Target: a maximum atomic spin moment of 0.943 μB for Au4Ru (R-3m), within 0.005 μB, reached by adjusting the biaxial strain in the (0001) plane. Each run is a PBE calculation in the unnamed plane-wave code. Calculations are possible at -0.75, 0, +0.75 and +1.5 % and at no other setting.

At −0.75 %, the first result is 0.878 μB.

An extreme setting was used first and produced a result below the target. Only one side of the range is left to search. +0.75 % gave 0.940 μB.

This result lies within the tolerance, so no further runs are needed. Total: two runs.